What we set out to find was the pressure that brought the mean nearest-neighbour distance of Ge3SnSe3S (Pm) to 2.557 Å within 0.001 Å, using LDA calculations in SIESTA 5.4.2. Only the settings 0, 1, 2 and 4 GPa are admissible for the calculations.

We started at 0 GPa and got 2.561 Å. Since pressure usually brings the atoms closer together, and our value was too high, we went to 1 GPa next. It came out at 2.556 Å. That landed within the tolerance, which ended the search.